The question is which of 15 crystals that contain thallium has an electronic permittivity of 7.74, within 0.30. We calculate the electronic permittivity one candidate at a time with PBEsol in VASP.

For each candidate, the band gap from earlier calculations is listed below.

```
candidate   structure  band gap (eV)
YTlSe2           R-3m           0.94
Tl3AsO3           R3m           1.18
Y2Tl2TeS3          Cm           1.34
TaTl3O4         I-43m           2.45
ScTlS2       P6_3/mmc           0.76
NbTlF8           Amm2           1.67
Tl2SnCl6        Fm-3m           2.29
Tl2AgBiCl6      Fm-3m           1.51
CsTiTlCl6        P3m1           2.18
Tl2IBr         P4/mmm           1.48
KTlO             C2/m           1.08
LiTlGeF6        F-43m           4.35
Tl2BrCl          R-3m           1.94
TlI         CsCl type           1.35
NaTlGeF6        F-43m           5.18
```

Earlier work on crystals that contain thallium gives a useful rule of thumb: larger band gap, mostly lower electronic permittivity. That is what steers the next pick. First up is CsTiTlCl6, with an electronic permittivity of 3.95. We fell short, so the next pick has a smaller band gap. That is ScTlS2, with 0.76 eV, giving 9.40. A straight line through the last two results puts the target at a band gap of about 1.19 eV. Of the crystals left, Tl3AsO3 comes nearest, at 1.18 eV, and it gives 7.84. That matches the target of 7.74, and the search ends with this crystal.